### Adjusting biaxial strain in the (001) plane to reach a target mean nearest-neighbour distance in TiMo3N2 (Imm2)

To find the biaxial strain in the (001) plane at which TiMo3N2 (Imm2) has a mean nearest-neighbour distance of 2.069 Å within 0.001 Å, runs at several settings are calculated with PBE in VASP. Calculations are available only at -1, 0, +1 and +2 %.

The first run, at 0 %, gives 2.089 Å. As the value exceeds the target and the direction is not yet known, the next run is at +1 %. It gives 2.079 Å. A straight line through the last two runs reaches the target at about +2.0 %. The nearest available setting is +2 %, which gives 2.069 Å. This meets the target of 2.069 Å within the tolerance, which ends the search.